Which share of As replaced by P puts the band gap of Al2In3As5 (Imm2) at 0.744 eV, within 0.050 eV? Calculations with PBE in VASP 6.6.1 settle it. Runs are only available at 0, 20, 60, 80 and 100 %.

At 20 % the result is 0.442 eV. That falls short, and the direction isn't clear from one run. At 60 % I get 0.764 eV. Close enough to 0.744 eV, so that ends the search after two runs.